Screening of crystals of four elements by volume per atom

This search looked among 13 crystals of four elements for one with a volume per atom of 16.9 Å³, within 0.7 Å³, calculating one candidate after another with PBEsol in VASP.

Known values of the mean atomic mass for the candidates were as follows:

| candidate | structure | mean atomic mass (u) |
|---|---|---|
| NbCrSiC | R3m | 46.2 |
| Ca2ZrSnO6 | P4/mmm | 38.6 |
| CaGaTlN2 | Cm | 68.4 |
| Cs3RbPb4Br12 | Im-3m | 113.6 |
| HfTi2TaO8 | Imm2 | 48.6 |
| InCuC2O6 | R-3 | 29.8 |
| Al2GaInN4 | Amm2 | 36.8 |
| B3AsPN | P3m1 | 25.4 |
| MgGeSbAs | Ama2 | 73.4 |
| GaB3Sb2P2 | Cmm2 | 51.0 |
| Sc9InSn2B3 | P-3m1 | 52.6 |
| ZrTiSiGe | Pmmm | 60.0 |
| Ni2IrMoSi4 | Pm | 64.7 |

Earlier results for crystals of four elements showed that those with a higher mean atomic mass mostly had a larger volume per atom. This guided the choice of candidates.

For B3AsPN, the first candidate, the volume per atom came out as 10.4 Å³.

Being too low, the result pointed to a higher mean atomic mass. Ca2ZrSnO6 (38.6 u) was calculated next and gave 13.4 Å³.

From the last two results, a linear estimate placed the target near a mean atomic mass of 54.0 u. The candidate closest to this, Sc9InSn2B3 with 52.6 u, gave 19.6 Å³.

Drawing a straight line through the last two results gave a mean atomic mass of about 46.5 u. NbCrSiC, at 46.2 u, was closest among those left and gave 12.2 Å³.

A straight line through the last two results put the target at a mean atomic mass of about 50.3 u. Of the candidates left, GaB3Sb2P2 came nearest, at 51.0 u, and gave 16.6 Å³.

The crystal sought had been found, after five runs.